Using PBEsol in VASP, I search for the biaxial strain in the (0001) plane at which the volume per atom of ScGaBi2O6 (R-3) equals 12.13 Å³, within 0.03 Å³. I can only run the calculation at the following settings: -3, -2, -1 and 0 %.

The first run, at −2 %, gives 12.31 Å³. My result is too high at this point. Since stretching a crystal usually gives it more volume, the next setting should be −3 %. It gives 12.14 Å³. With this I have reached 12.13 Å³ within the tolerance, after two runs in all.